The search concerns 12 crystals of three elements, and the goal is a minimum direct gap of 0.55 eV, within 0.09 eV. With optB86b-vdW+U in VASP 6.6.1, the candidates are calculated one at a time. For the structures themselves, a prior relaxation with r2SCAN was used.

Each candidate's mean atomic mass is known beforehand and appears in the table below.

```
candidate,mean atomic mass (u)
TiWO5 (Pm),44.5
Mg2ZnO3 (P6_3/mmc),27.0
ZnCd5S6 (P3m1),68.3
TaNbO5 (Cmcm),50.6
Mg2ZnO3 (P-3m1),27.0
Mg2ZnO3 (P-6m2),27.0
CuSbS2 (Pnma),62.4
ZnCd5Te6 (P3m1),116.1
TiMnO3 (R3c),30.2
TaSbO5 (Cmcm),54.7
TaVO5 (Cmcm),44.6
ZnCd5Se6 (P3m1),91.8
```

Earlier results for crystals of three elements show that those with a higher mean atomic mass mostly have a smaller minimum direct gap. This trend guides the choice of candidates.

The first candidate is TiWO5, whose minimum direct gap comes out at 1.61 eV. Since the value exceeds the target, the search moves to ZnCd5Se6, whose mean atomic mass of 91.8 u is higher. Its result is 0.50 eV. Here the target of 0.55 eV is met, and the crystal in question has been found after two runs.